### Screening crystals that contain gallium for a chosen band gap

The aim was to find, among 13 crystals that contain gallium, one whose band gap is 0.955 eV to within 0.050 eV. I used PBE+D3 in PySCF 2.15.1 and calculated one candidate at a time. Before the calculations, the crystal structures had been relaxed with PBE+D3(BJ). Below, each candidate is listed with its known mean atomic mass.

| candidate | structure | mean atomic mass (u) |
|---|---|---|
| Ga4SeS3 | P3m1 | 57 |
| GaS | P6_3/mmc | 51 |
| Ga2TeSe | P3m1 | 87 |
| GaSe | P-6m2 | 74 |
| LiGaI4 | P-4m2 | 97 |
| GaInSe2 | Pm | 86 |
| Ga2In2SeS3 | P3m1 | 68 |
| Ga6PN5 | P-6m2 | 43 |
| GaInS2 | P-6m2 | 62 |
| Ga2SeS | P3m1 | 63 |
| Ga4Te3S | P3m1 | 87 |
| Li2AlGaI8 | I-42m | 94 |
| GaInS2 | Pm | 62 |

I relied on a trend seen in earlier results for crystals that contain gallium: where the mean atomic mass is higher, the band gap mostly falls.

The first candidate is GaInSe2, and its band gap comes out as 0.420 eV. Since the result is too low, the next candidate has a lower mean atomic mass. I chose Ga2In2SeS3 (68 u), which gives 0.788 eV. That is too low, so I turned next to a crystal with a lower mean atomic mass: GaInS2 (P-6m2), whose mean atomic mass is 62 u. It gives 0.971 eV. I therefore take this crystal as the answer to the search, after three runs in total.